Which of the crystals of space group Pm has the band gap we are after

Here is the search for a band gap of 3.26 eV, within 0.10 eV, among 12 crystals of space group Pm. Each candidate was calculated in turn with HSE06@PBE in GPAW 26.7.0. The crystal structures were relaxed with PBEsol before these calculations.

The mean atomic mass was already known for every candidate, as listed below.

```
candidate	mean atomic mass (u)
Na10In2Se7S	52.2
Si4GePbN8	36.0
Al2Ga3InAs4P2	61.6
AlGa6InN8	42.0
K2TaNbO6	44.8
AlGaInAs3	72.7
Mg3CdO4	31.2
Ga4SeS3	56.8
AlGa2InP2N2	46.4
MgGa2SnN4	42.3
Ta3SbO10	58.9
Al2GaInAs3P	61.8
```

Earlier results for crystals of space group Pm show that those with a higher mean atomic mass mostly have a smaller band gap, so I used that to guide the choice. Starting with Al2Ga3InAs4P2, I got a band gap of 1.70 eV. With the result too low, AlGa6InN8 came next because of its lower mean atomic mass (42.0 u). It gave 2.72 eV. Drawing a straight line through the last two points suggests a mean atomic mass of roughly 31.6 u. The closest remaining candidate is Mg3CdO4, at 31.2 u, which gave 3.25 eV. Since this is within the tolerance, this crystal is the answer, found after three runs.